# Search over pressure for a target lattice parameter c in NbRu (P4/mmm)

This report covers a search for the pressure that gives NbRu (P4/mmm) a lattice parameter c of 3.368 Å within 0.003 Å, based on rSCAN calculations in VASP. Calculations are restricted to the settings 0, 3, 6 and 12 GPa.

The initial calculation is made at 0 GPa and returns 3.383 Å. Status: the value is too high. It is known that pressure usually shortens the lattice parameters. Setting 3 GPa lies on the side this indicates, and its result is 3.368 Å. That meets the target of 3.368 Å within the set tolerance, so no further runs are needed.